**Adjustment of pressure to obtain a prescribed effective electron mass for Sc2AlGaO6 (Cm)**

It is to be determined at which pressure the effective electron mass of Sc2AlGaO6 (Cm) reaches 0.50 mₑ, within 0.01 mₑ. This is answered by calculations with PBE in Quantum ESPRESSO 7.5. No setting other than 0, 2.5, 5 and 7.5 GPa can be used in a run.

A first calculation at 0 GPa yields 0.46 mₑ. The first run was made at the extreme setting of the range, and the value obtained there was too low. Only settings on one side remain, so 5 GPa is run next. It gives 0.50 mₑ. With this result inside the tolerance, the search is complete after two runs.